Finding the thickness of a film with (10-10) faces that gives CdSe (wurtzite) the wanted minimum direct gap

The task is to find the thickness of a film with (10-10) faces that brings the minimum direct gap of CdSe (wurtzite) to 0.97 eV, within 0.04 eV, using LDA in PySCF. Our options for the calculation are 3.7, 7.4, 11.1 and 14.8 Å. Any answer has to be one of these.

The first run, at 3.7 Å, gives 1.78 eV.

Look at where we started: an end of the range, and the value was already too high. Only one direction is left, so we go to 7.4 Å, which gives 1.31 eV.

Still short of the target after that step, so the next run goes further, to 11.1 Å. It gives 1.12 eV.

We moved toward the target but fell short. Continuing in the same direction to 14.8 Å gives 0.98 eV.

That is within the tolerance, so we stop.

Putting it all together, this table has each run in sequence, first to last.

```
thickness (Å),minimum direct gap (eV)
3.7,1.78
7.4,1.31
11.1,1.12
14.8,0.98
```